In this example we search 10 crystals of space group P3m1 that contain oxygen for an effective electron mass of 0.33 mₑ, allowing 0.03 mₑ, and we calculate the effective electron mass of one candidate at a time with LDA in VASP.

Each candidate's band gap is already available from earlier calculations, and the table below sets these values out.

| candidate | band gap (eV) |
|---|---|
| Rb2KTa3O9 | 2.01 |
| Mg3ZnO4 | 2.18 |
| GdAlO3 | 2.45 |
| Si3SnO8 | 3.23 |
| LaScO3 | 3.52 |
| Mg2ZnCdO4 | 0.98 |
| Ti3SnO8 | 3.57 |
| LaInO3 | 1.63 |
| ScInO3 | 2.32 |
| YAlO3 | 3.07 |

For crystals of space group P3m1 that contain oxygen, earlier results suggest that the band gap and the effective electron mass tend to rise together: a larger band gap mostly comes with a larger effective electron mass. This helps us choose among the candidates. For the first candidate, ScInO3, the effective electron mass comes to 0.37 mₑ. As the last result is too high, we pick Mg3ZnO4, whose band gap of 2.18 eV is smaller, and find 0.31 mₑ. This crystal thus meets the target of 0.33 mₑ within the tolerance, and the search is complete after two runs.